Which of 10 crystals of two elements has a Drude plasma energy of 8.10 eV, within 0.20 eV? The Drude plasma energy is calculated for one candidate at a time with PBE in FLEUR.

For each candidate, the Fermi velocity from earlier calculations is given in the table below.

```
candidate,structure,mean Fermi velocity (×10⁵ m/s)
LuAu,CsCl type,7.07
WMo,CsCl type,6.23
IrMo,R-3m,6.22
AlRu,CsCl type,5.46
AlIr,CsCl type,4.36
TiAl,P4/mmm,3.70
AlCu,P4/mmm,9.13
YZn,CsCl type,3.07
TaMo,CsCl type,7.52
MgAg,CsCl type,12.79
```

Earlier results for crystals of two elements show a tendency for the Drude plasma energy to be higher when the Fermi velocity is higher. This is used to guide the selection. The first candidate is TaMo, with a Drude plasma energy of 7.87 eV. This is too low, so a crystal with a higher Fermi velocity comes next: AlCu, whose Fermi velocity is 9.13 ×10⁵ m/s. It gives 8.16 eV. This crystal matches the target of 8.10 eV within the tolerance and is the one that was looked for.